## Screening crystals of space group I4/mmm by elastic constant C11

One at a time, 11 crystals of space group I4/mmm are calculated with r2SCAN in the unnamed code until one shows an elastic constant C11 of 304.64 GPa, within 10.00 GPa.

Earlier calculations provide the volume per atom for every candidate, as collected in the following table.

<table>
<tr><th>candidate</th><th>volume per atom (Å³)</th></tr>
<tr><td>Ba3Zr2O7</td><td>16.1</td></tr>
<tr><td>Zr3CN2</td><td>12.4</td></tr>
<tr><td>NbAl3</td><td>15.8</td></tr>
<tr><td>WSi2</td><td>13.4</td></tr>
<tr><td>LiHf2</td><td>20.9</td></tr>
<tr><td>Ti2MoCN2</td><td>9.8</td></tr>
<tr><td>ThAl8Pd4</td><td>16.4</td></tr>
<tr><td>Zr2HfCN2</td><td>12.2</td></tr>
<tr><td>HfTa2C3</td><td>11.5</td></tr>
<tr><td>TiH2</td><td>7.1</td></tr>
<tr><td>Y3InN4</td><td>14.2</td></tr>
</table>

The choice is guided by earlier results for crystals of space group I4/mmm: in these, a larger volume per atom mostly comes with a lower elastic constant C11.

Calculated first, LiHf2 gives 146.34 GPa.

With the result below the target, ThAl8Pd4 is chosen for its smaller volume per atom of 16.4 Å³. It gives 264.04 GPa.

Linear estimation from the last two results suggests a volume per atom of about 14.8 Å³. Nearest among those left is Y3InN4, with 14.2 Å³, which gives 308.15 GPa.

Since this is within the tolerance of the target value, this crystal is the one that was looked for, found after three runs.